Candidates from a set of 14 crystals of space group Pmm2 are calculated one at a time with PBEsol in VASP 6.6.1, until one shows a mean nearest-neighbour distance of 1.997 Å within 0.020 Å.

The following table gives the mean atomic mass of each candidate, available before the search.

\begin{tabular}{lr}
\hline
candidate & mean atomic mass (u) \\
\hline
Zn3CdTe3Se & 96.29 \\
Al5Ni2IrRu & 60.62 \\
AlIn3SbP3 & 73.27 \\
SiGeSnPb & 106.66 \\
ZrTi6TaSi8 & 49.00 \\
KScZr2O6 & 36.25 \\
NaLiMn2O4 & 25.48 \\
Fe3CoNi7Pd & 61.98 \\
KGaSeO & 50.95 \\
In3Ni6CuAu2 & 96.18 \\
AlGe2Sn & 72.74 \\
Sr2Cu2SiGe & 67.17 \\
SiGeSn2 & 84.53 \\
Al4As2PN & 37.84 \\
\hline
\end{tabular}

Among crystals of space group Pmm2, a higher mean atomic mass mostly goes with a larger mean nearest-neighbour distance in earlier results. We use this trend to choose the next candidate. The first candidate, AlGe2Sn, gives 2.742 Å. Since the result is too high, the next candidate has a lower mean atomic mass. For NaLiMn2O4 (25.48 u), we obtain 1.988 Å. With this result, the search finds the crystal that matches the target of 1.997 Å.